This memo describes a search for the share of Te replaced by Se at which MgTe (zinc blende) has a volume per atom of 25.42 Å³, within 0.30 Å³. Each run is a calculation with LDA in GPAW. Only the settings 0, 25, 50, 75 and 100 % can be used for the calculations.

At 75 %, the first calculation gives 26.89 Å³. The value is above the target. With only one run it is not yet clear which direction lowers it, so the next run is at 50 %, which gives 28.56 Å³. A straight line through the last two runs reaches the target at about 97 %. The nearest available setting is 100 %, which gives 25.27 Å³. This is within the tolerance, so the search ends here after three runs.